**Tuning the lattice parameter a of Al2Ga4P3N3 (P3m1) by pressure**

Target: a lattice parameter a of 3.393 Å for Al2Ga4P3N3 (P3m1), within 0.004 Å. Variable: pressure. Method: LDA in CP2K. The calculations can be done at 0, 3, 6 and 9 GPa and at no other setting.

The search begins at 0 GPa, with a result of 3.480 Å. Because pressure usually shortens the lattice parameters and the current value is too high, the next setting to try is 6 GPa. This yields 3.421 Å.

The last two runs define a straight line. It hits the target near 8.8 GPa. The run at 9 GPa, the nearest setting, gives 3.396 Å. That meets the tolerance, and the search stops after three runs.

For reference, all runs are shown below in order of execution.

```
pressure (GPa)	a (Å)
0	3.480
6	3.421
9	3.396
```